### Matching a wanted density of states near the Fermi level within a set of crystals of three elements

In this section, 11 crystals of three elements were searched for one with a density of states near the Fermi level of 0.14 states/eV per atom to within 0.01 states/eV per atom. The runs were made one after another with rev-vdW-DF2 in Quantum ESPRESSO.

The values of the mean atomic mass, known in advance for each candidate, are collected below.

```
candidate  structure  mean atomic mass (u)
Ta2PdS6         C2/m                    73
MoSnS4          P3m1                    57
TiWTe4            Cm                   124
TiWSe4         P-6m2                    91
TaReSe4         P2/m                   114
In2SbCl        P-6m2                    97
HfTiSe4        P-3m1                    90
CdPbTe2        P-6m2                   144
GeSnC          P-3m1                    68
SiGe2C         P-6m2                    46
HfTaTe4         P2/m                   145
```

Earlier results for crystals of three elements had shown that those with a higher mean atomic mass mostly had a higher density of states near the Fermi level, and this guided the choice. For CdPbTe2, the first candidate, the density of states near the Fermi level was 0.37 states/eV per atom. This was too high, so a crystal with a lower mean atomic mass was taken next: TiWSe4, whose mean atomic mass was 91 u. It gave 0.26 states/eV per atom. As the value was above the target, GeSnC was calculated next, having a lower mean atomic mass, 68 u. It gave 0.14 states/eV per atom. This crystal was therefore the one sought, and the search ended after three runs.